Adjusting the density of FeS2 (Pnnm) by varying the biaxial strain in the (001) plane

At which biaxial strain in the (001) plane does the density of FeS2 (Pnnm) reach 4.85 g/cm³, within 0.01 g/cm³? This is answered by calculations with PET-MAD-S 1.6 in UPET. We can perform runs at -1, 0, +1 and +2 %, but at no other settings.

At 0 %, the starting point, the calculation gives 4.93 g/cm³.

So far the result is too high. It is known that stretching a crystal usually lowers its density. The search therefore continues with +2 %, and the calculation returns 4.77 g/cm³.

A straight line through the last two runs reaches the target at about +1.0 %. The nearest available setting is +1 %, which gives 4.85 g/cm³.

With this the target of 4.85 g/cm³ is met within the tolerance, and the search is complete.

For reference, every run from the steps above is collected here in the order it was made.

```
strain (%)	density (g/cm³)
0	4.93
2	4.77
1	4.85
```